Here we search 13 crystals of space group Pmm2 that contain silicon for a mean nearest-neighbour distance of 2.677 Å, allowing 0.030 Å either way. Every calculation is a PBEsol run in VASP 6.6.1, made for one candidate before moving on.

The mean atomic mass of each candidate is already known and is given in the table below.

| candidate | mean atomic mass (u) |
|---|---|
| TiTa2MoSi4 | 77 |
| Zr2HfNbSi4 | 71 |
| Si3Ge3PbC | 65 |
| SiGe2C | 46 |
| HfSi2Ge2Sn3O16 | 41 |
| HfTi2SiO8 | 36 |
| SiSnC2 | 43 |
| TiVSiGe | 50 |
| Zr2NbVSi4 | 55 |
| Ti3MoSi3Ge | 50 |
| SiGeSnPb | 107 |
| Ti2V2Si3Ge | 44 |
| Y3SiGeF | 64 |

Earlier results for crystals of space group Pmm2 that contain silicon show that those with a higher mean atomic mass mostly have a larger mean nearest-neighbour distance. We use this to guide the choice.

For the first candidate, Zr2NbVSi4, we obtain a mean nearest-neighbour distance of 2.631 Å.

To bring the value up, we move to Y3SiGeF, whose mean atomic mass of 64 u is higher. Its result is 2.581 Å.

This result for Y3SiGeF runs against the rule of thumb, showing that other things besides the mean atomic mass matter. The search continues. To bring the value up, we move to Zr2HfNbSi4, whose mean atomic mass of 71 u is higher. Its result is 2.673 Å.

This is the crystal we were looking for, so the search ends here.